**Searching crystals that contain iridium for a target density**

Using PET-OMat-S in UPET 0.3.1, we calculate the density of 11 crystals that contain iridium one at a time until we find one that reaches 13.92 g/cm³ within 0.30 g/cm³. To steer the search we use the mean atomic mass, which is already known for every candidate, as shown in the table below.

```
candidate,structure,mean atomic mass (u)
Co4Ni2PtIrSi8,Cm,60.3
Sc3HfIr8,R3m,154.3
CoIrW2Mo4,Pm,125.3
Co3Ir,Pmm2,92.3
ZnIr2B2,I4/mmm,94.3
CoPt2IrSi4,Pm,94.2
ZnIrP2,R3m,79.9
Ir3RuO8,Cmmm,67.1
Ni3Cu3Ir2,P2/m,93.9
AuIrTe2,R-3m,161.1
Al3Ir,R-3m,68.3
```

Our choice is guided by earlier results for crystals that contain iridium, in which a higher mean atomic mass mostly went along with a higher density.

Beginning with Ir3RuO8, we find a density of 10.25 g/cm³. As the last result is too low, we pick CoIrW2Mo4, whose mean atomic mass of 125.3 u is higher, and find 13.74 g/cm³. This crystal thus meets the target of 13.92 g/cm³ within the tolerance, and the search is complete after two runs.